Matching a target minimum direct gap within films with (110) faces that contain nitrogen

The task is to find, among 14 films with (110) faces that contain nitrogen, one with a minimum direct gap of 2.662 eV ± 0.200 eV. The candidates are calculated one after another with r2SCAN in VASP 6.6.1.

Earlier calculations give the following values of mean nearest-neighbour distance for the candidates.

| candidate | crystal structure | film | mean nearest-neighbour distance (Å) |
|---|---|---|---|
| CuSi2N3(110) | Cmc2_1 | 9.5 Å | 1.73 |
| BN(110) | zinc blende | 11.5 Å | 1.53 |
| SiN2(110) | Pa-3 | 7.9 Å | 1.60 |
| LiSi2N3(110) | Cmc2_1 | 9.2 Å | 1.74 |
| Al2Ga3N5(110) | – | 8 Å, Al at the surface | 1.99 |
| GaN(110) | rock salt | 13.4 Å | 2.05 |
| ScAlN2(110) | P4/mmm | 6.4 Å | 2.06 |
| Si2N2O(110) | Cmc2_1 | 4.7 Å | 1.63 |
| Sc4InN5(110) | I4/mmm | 6.8 Å | 2.21 |
| YN(110) | rock salt | 10.3 Å | 2.28 |
| ScInN2(110) | P4/mmm | 9.1 Å | 2.23 |
| AlN(110) | zinc blende | 4.7 Å | 1.82 |
| Al2InN3(110) | Cmc2_1 | 4.9 Å | 1.87 |
| NaNO2(110) | Imm2 | 15.2 Å | 1.55 |

For films with (110) faces that contain nitrogen, earlier results suggest that a larger mean nearest-neighbour distance usually comes with a smaller minimum direct gap, so the choice follows that trend.

The calculation for SiN2(110), the first candidate, gives a minimum direct gap of 1.007 eV.

The value is too low. Moving to a smaller mean nearest-neighbour distance, we calculate BN(110), whose mean nearest-neighbour distance is 1.53 Å, and obtain 3.592 eV.

A straight line through the last two results puts the target at a mean nearest-neighbour distance of about 1.56 Å. Of the remaining candidates, NaNO2(110) comes nearest (1.55 Å) and gives 2.816 eV.

Its result lies within the tolerance, so this is the crystal that was looked for.